Using r2SCAN in the unnamed code, I calculate the density of one candidate at a time, looking among 11 crystals that contain scandium for a value of 3.4 g/cm³ within 0.1 g/cm³. The table shows the mean atomic mass, which is known for all candidates.

```
candidate      structure  mean atomic mass (u)
ScTiO3            Pmn2_1                 28.16
YSc2Ga2InN6           Cm                 43.09
LiSc2Rh          Heusler                 49.94
ScSb           rock salt                 83.36
Sc2C               Fd-3m                 33.97
Sc6C5N              C2/m                 28.65
Sc4AlGaIn4N10         Pm                 43.79
Sc2GaInO6          P-6m2                 37.04
Sc3GaAs4            P3m1                 63.03
ScAlN2             P-4m2                 24.99
Sc2AsTe             R-3m                 73.11
```

Guide for the choice: in earlier results for crystals that contain scandium, crystals with a higher mean atomic mass have mostly had a higher density.

1. My first run is for Sc3GaAs4. The density is 4.2 g/cm³.
2. Above the target, so the next candidate should have a lower mean atomic mass. LiSc2Rh, at 49.94 u, gives 4.7 g/cm³.
3. Against the rule of thumb, LiSc2Rh moved the value away from the target. The mean atomic mass does not decide everything. Since the value is too high, we look for a lower mean atomic mass. ScAlN2 has 24.99 u, and its result is 3.4 g/cm³.

That puts it within the tolerance of the target, so this is the crystal sought, found after three runs.